# Finding the strain along [100] under uniaxial stress at which AlGaIn2SbAs3 (Cm) reaches a chosen volume per atom

Here the aim is to adjust the strain along [100] under uniaxial stress until the volume per atom of AlGaIn2SbAs3 (Cm) comes within 0.030 Å³ of 27.541 Å³. Each run is a calculation with PET-OMat-S in UPET. Only the settings -4.5, -3, -1.5 and 0 % are available for the calculations.

The first run, at 0 %, gives 28.203 Å³. Our result is too high, and we use what is known to decide the next step. As stretching a crystal usually gives it more volume, the appropriate setting is −1.5 %. With it we obtain 27.980 Å³. Assuming a straight line through the two most recent points, we expect the target at about −4.5 %. The run at −4.5 %, the nearest available setting, gives 27.540 Å³. This is within the tolerance of the target, so the search ends here after three runs.